**Target volume per atom for LaAlO3 (cubic perovskite): scan of pressure**

Which pressure gives LaAlO3 (cubic perovskite) a volume per atom of 11.09 Å³ within 0.02 Å³? Runs with PBE in the unnamed plane-wave code answer this. Calculations can be run at -2, -1, 0, 3, 7, 15, 30 and 100 GPa and at no other settings.

Run 1 at 30 GPa: 9.82 Å³. The result is too low, and pressure lowers the volume per atom. The search therefore continues with 3 GPa, giving 10.91 Å³. By a straight line through the last two runs, the target lies at about -1.5 GPa. Run at -1 GPa, the nearest available: 11.14 Å³. A straight line through the last two runs reaches the target at about -0.1 GPa. The nearest available setting, 0 GPa, gives 11.08 Å³. That matches 11.09 Å³ within tolerance, and the search stops here, after four runs.